The question here is which of 12 films that contain selenium reaches an ionisation energy of 5.50 eV, give or take 0.06 eV. We calculated the ionisation energy one candidate at a time, using PBE in GPAW. The table below lists the band gap of each candidate, taken from earlier calculations.

```
candidate             crystal structure                    film  band gap (eV)
Zn2TeSe(11-20)                      R3m                   6.3 Å           1.74
PdTeSe(11-20)                      P3m1                   3.9 Å           0.42
Mg3Cd3Te2SeS3(10-10)               P31m                  13.0 Å           1.77
ZnCdSeS(11-20)                      R3m                   4.1 Å           2.25
LiInSe2(010)                     Pna2_1                   4.3 Å           2.20
Li3PSe2S2(100)                  P-42_1m                  15.4 Å           1.86
Zn4TeSe2S(11-20)                   P3m1                   6.1 Å           2.10
Ga4Se5S(010)                          –  12 Å, S at the surface           1.30
Cs2Rb2Se3S3(010)                     Cm                  11.9 Å           1.09
MgCd2Se3(10-10)                  P6_3mc                   7.5 Å           1.61
InSb3Te4Se2(010)                     Cm                   8.4 Å           1.06
Ge2Sn2Te3Se(010)                     Cm                   4.3 Å           0.73
```

Previous results for films that contain selenium suggest that the band gap and the ionisation energy tend to rise together: a larger band gap mostly means a higher ionisation energy. We let this guide our choice. We started with PdTeSe(11-20), which gives 4.48 eV. Since this is too low, the next candidate should have a larger band gap. We chose Ga4Se5S(010) (1.30 eV) and got 5.52 eV. That is close enough, so this is the one.